The aim is to find, among 12 crystals of four elements, one with an effective electron mass of 0.319 mₑ, to within 0.040 mₑ. The effective electron mass is calculated with r2SCAN in VASP, one candidate at a time.

For each candidate, the band gap from earlier calculations is as follows.

| candidate | structure | band gap (eV) |
|---|---|---|
| NaInSnO4 | Pmc2_1 | 2.3 |
| Cd2SiGeAs4 | I-4 | 0.6 |
| Ta2PbBi2O9 | I4/mmm | 2.2 |
| LaLuSc2O6 | P-3m1 | 3.5 |
| Ba3CaNb2O9 | P6_3/mmc | 3.7 |
| Cs2SiCl2F4 | I4/mmm | 6.2 |
| La3Al4BiO12 | Im-3m | 4.3 |
| Sc3AlCd2O8 | R-3m | 3.1 |
| Y4AlGaN6 | Cm | 2.1 |
| Ti4Pb2O9F2 | C2/m | 2.7 |
| AlIn3Cu4O8 | P2/m | 0.9 |
| Al3Ga2InN6 | Cm | 2.5 |

For crystals of four elements, earlier data link a larger band gap to a larger effective electron mass in most cases, and this steers the selection.

A first calculation, for Cd2SiGeAs4, gives 0.047 mₑ.

That is too low. The next candidate has a larger band gap: Y4AlGaN6 (2.1 eV), which gives 0.308 mₑ.

This crystal is the one sought, and the search ends.